Among 12 films with (110) faces that contain oxygen I want to find one with an ionisation energy of 8.5 eV, within 0.1 eV. The ionisation energy is computed with HSE06@PBE in GPAW 26.7.0 for one candidate after another. The geometries used here come from an earlier relaxation with PBEsol, which is a different method. For each candidate the band gap is already available from earlier calculations. I list them here.

\begin{tabular}{lrrr}
\hline
candidate & crystal structure & film & band gap (eV) \\
\hline
MgTa2O6(110) & Pmn2\_1 & 8.9 Å & 4.9 \\
Sr2InPO6(110) & Fm-3m & 8.2 Å & 1.7 \\
SnO2(110) & I4\_1/amd & 5.7 Å & 3.6 \\
CdO(110) & – & 9 Å, Cd at the surface & 1.4 \\
Ge2N2O(110) & Cmc2\_1 & 14.8 Å & 3.4 \\
TaGaO4(110) & I4\_1/amd & 9.1 Å & 5.1 \\
Mg2As2O7(110) & C2/m & 10.2 Å & 5.4 \\
Zn3Se2O(110) & – & 12 Å, O at the surface & 1.4 \\
Hf3Sn3S10O2(110) & – & 8 Å, O at the surface & 1.7 \\
GeSnO4(110) & I4\_1md & 9.2 Å & 3.4 \\
Mg3ZnO4(110) & – & 12 Å, Zn at the surface & 2.9 \\
Mg2P2O7(110) & C2/m & 15.0 Å & 6.8 \\
\hline
\end{tabular}

I rely on a pattern seen earlier for films with (110) faces that contain oxygen: those with a larger band gap mostly show a higher ionisation energy. To begin, I calculate CdO(110) and obtain an ionisation energy of 6.8 eV. The value falls short, so I look for a larger band gap and pick SnO2(110), at 3.6 eV. Its result is 8.6 eV. This is close enough to the target of 8.5 eV, so I stop here with this crystal after two runs.